At which biaxial strain in the (001) plane does the density of YPbPS (P4/mmm) reach 6.20 g/cm³, to within 0.02 g/cm³? Calculations with PBE in GPAW answer this. The available settings are -1.2, 0, +1.2 and +2.4 %, and no others.

The first run, at +1.2 %, gives 5.94 g/cm³.

The value so far is too low. Since stretching a crystal usually lowers its density, the next setting is -1.2 %, on the side this points to. It gives 6.19 g/cm³.

This is close enough, and the search ends.